Search over pressure for LaBO3 (Pnma): the minimum direct gap should come to 4.792 eV within 0.010 eV. Calculations: PBEsol+D3(BJ), SIESTA 5.4.2. All geometries come from a prior relaxation with PBEsol. The available settings are 0, 1.5, 3 and 6 GPa, and no runs can be made at other values.

Starting at 6 GPa, the result is 5.003 eV. The first run used a setting at one end of the available range, and its value came out too high. Only settings on one side remain, so the next run uses 1.5 GPa. It gives 4.861 eV. The last two points put the target near -0.7 GPa on a straight line. Run at 0 GPa, the nearest available, gives 4.795 eV. That is near enough to 4.792 eV, so the search ends after three runs.